This memo records a search among 14 crystals of space group P4/mmm that contain antimony for an elastic constant C33 of 54.98 GPa within 8.00 GPa, calculating one candidate at a time with PET-OMAD-S in UPET.

Known volumes per atom of the candidates, from earlier calculations, are as follows.

| candidate | volume per atom (Å³) |
|---|---|
| Sc6AlB2Sb | 19.318 |
| In2Pt8Sb | 16.756 |
| Sc6CdB2Sb | 19.557 |
| GaPt6Sb | 15.524 |
| Mg2CdSbCl3 | 24.160 |
| Li2PbSbN | 17.807 |
| Li2MgSb | 19.282 |
| Ca6SbPCl6 | 27.205 |
| SbSe3 | 23.481 |
| Sc6SnB2Sb | 19.369 |
| Sc6InB2Sb | 19.531 |
| CaMg2SbN | 18.261 |
| Cs2AgSbI6 | 42.124 |
| Cs2CuSbBr6 | 32.339 |

The choice of candidate follows a trend seen in earlier results for crystals of space group P4/mmm that contain antimony. There, a larger volume per atom mostly comes with a lower elastic constant C33.

1. First run: GaPt6Sb, giving 268.33 GPa.
2. The result is above the target, so the next candidate has a larger volume per atom: Cs2CuSbBr6, at 32.339 Å³. It gives 41.20 GPa.
3. Since the value falls short of the target, Ca6SbPCl6 is chosen next for its smaller volume per atom of 27.205 Å³. Result: 92.15 GPa.

The volume per atom window set by the results and the search rule, 27.205 Å³ to 32.339 Å³, contains no untried candidate, so the search ends without a match. The closest result was for Cs2CuSbBr6, which gave 41.20 GPa.